To find at which pressure the minimum direct gap of LiCoO2 (R-3m) comes to 1.948 eV, within 0.005 eV, we ran calculations with r2SCAN in GPAW. The available settings are limited to 0, 5, 10 and 15 GPa, and no runs are possible between or beyond them.

A first run at 15 GPa gives 2.011 eV.

The starting setting sat at the edge of what is available, and the value it produced is too high. That leaves only settings on one side. Running 10 GPa next gives 1.980 eV.

A straight line through the last two runs reaches the target at about 4.8 GPa. The nearest available setting is 5 GPa, which gives 1.948 eV.

That result is close enough to 1.948 eV, and the search stops.